The search covers 9 crystals of space group P3m1 and looks for a minimum direct gap of 2.03 eV within 0.20 eV. Each candidate is calculated in turn with G0W0@r2SCAN in VASP. Before these calculations, each structure was relaxed with HSE06. The following table gives the mean atomic mass of every candidate, known in advance.

```
candidate  mean atomic mass (u)
GaAlP2                       40
CdS                          72
ZnS                          49
GaBN2                        27
AlBAs2                       47
MgS                          28
GaAlSb2                      85
AlInSbAs                     85
ScBN2                        21
```

For crystals of space group P3m1, the minimum direct gap is mostly smaller where the mean atomic mass is higher, according to earlier results. The next candidate is chosen on this basis. AlInSbAs comes first and gives 0.72 eV. The result lies below the target, so the search moves to a lower mean atomic mass. CdS, at 72 u, gives 2.01 eV. This crystal is the match, found after two runs.